Mean nearest-neighbour distance of AlFe (CsCl type) tuned by biaxial strain in the (001) plane

Calculations with PBE in VASP 6.6.1 were used to find the biaxial strain in the (001) plane that brought the mean nearest-neighbour distance of AlFe (CsCl type) to 2.5042 Å, within 0.0010 Å. Runs were possible only at -2, -1, 0, +1 and +2 %.

The series began at 0 %, with a result of 2.4888 Å.

Since the value was too low and stretching a crystal usually moves its atoms apart, the setting was moved to +1 %. That run gave 2.4966 Å.

A linear estimate placed the target at about +2.0 %. The run was made at +2 % instead, as the nearest possible setting, and gave 2.5048 Å.

This result was close enough to the target of 2.5042 Å, within the tolerance, and the search was finished.

The table below records every run, in the order in which it was carried out.

```
strain (%)  mean nearest-neighbour distance (Å)
0                                        2.4888
1                                        2.4966
2                                        2.5048
```